### Finding the strain along [0001] under uniaxial stress at which BaSi2 (CdI2 type) reaches a target uniaxial stress

We look for the strain along [0001] under uniaxial stress that brings the uniaxial stress of BaSi2 (CdI2 type) to -1.6 GPa (tolerance 0.2 GPa), using OFR2 in VASP 6.6.1. Runs are possible only at -2.4, -1.2, +1.2 and +2.4 %.

We start at +2.4 % and get 1.6 GPa.

Because more stretching needs more tensile stress, a value that is too high calls for a step toward +1.2 %. That run yields 0.8 GPa.

The linear estimate from the last two runs is about -2.4 %. We run at -2.4 %, the closest available setting, and get -1.6 GPa.

With this result inside the tolerance, the search ends. It takes three runs in all.